The question is which of 10 crystals that contain indium has a maximum zone-centre phonon frequency without LO shift of 771.5 cm⁻¹, within 20.0 cm⁻¹. I calculated the maximum zone-centre phonon frequency without LO shift with PET-MAD-S 1.6 in UPET, one candidate at a time. From earlier calculations we already know the bulk modulus of every candidate:

```
candidate     structure  bulk modulus (GPa)
Al2In2Bi3P         Pmm2                  45
AlInBAs3             Cm                  76
AlGaIn4N6          P3m1                 154
In3Ag3PbSb           Pm                  55
InBAsP             Pmm2                  90
Al2In3Sb3As2       Imm2                  52
LiInPtSn          F-43m                  90
InCuSeS             P-4                  63
Ca4InBi            P4mm                  29
Ga2InB3As2P4         P1                  96
```

The earlier results for crystals that contain indium point to a trend: a higher bulk modulus mostly goes along with a higher maximum zone-centre phonon frequency without LO shift. That's what guides the choice here.

LiInPtSn comes first, at 288.1 cm⁻¹. That's below the target. Next is AlGaIn4N6, whose bulk modulus is higher at 154 GPa, and it gives 774.6 cm⁻¹. This one meets the target of 771.5 cm⁻¹, so the search ends here after two runs.